# Tuning the mean nearest-neighbour distance of W4SeS7 (P3m1) by biaxial strain in the (0001) plane

We want to find the biaxial strain in the (0001) plane at which the mean nearest-neighbour distance of W4SeS7 (P3m1) reaches 2.433 Å, within 0.001 Å. To answer this, we run calculations with GFN1-xTB in tblite 0.8.0. For this question, the available settings are 0, +0.8, +1.6 and +2.4 %, and we cannot compute any values in between.

The first run, at 0 %, gives 2.426 Å. The current value is too low, and stretching a crystal usually moves its atoms apart. The next setting is therefore +0.8 %. It returns 2.431 Å. The last step goes in the right direction but not far enough, so we move on to +2.4 %. This gives 2.443 Å. Because one result at +0.8 % and one at +2.4 % enclose the target, we place the next run at +1.6 %, between them, which gives 2.437 Å. The search ends here without a setting that works. Between +0.8 % and +1.6 % the result crosses 2.433 Å, but both values fall outside the tolerance. Of the two, +0.8 % comes closest with 2.431 Å. A straight line between them hits the target at roughly +1.07 %.